This search looks for the pressure at which In5AsP4 (I-4) has a minimum direct gap of 0.72 eV, within 0.02 eV. Each run uses PBE in GPAW. Runs are available only at 0, 2, 4 and 6 GPa.

The search starts at 0 GPa. The result is 0.27 eV. The starting setting was the most extreme one available. Its value fell short of the target. Settings on the far side do not exist, so the search moved the other way. With 2 GPa, the value is 0.44 eV. A straight line through the last two runs reaches the target at about 5.3 GPa. The nearest available setting is 6 GPa. It gives 0.73 eV. The search finished after three runs. The last result is within the tolerance.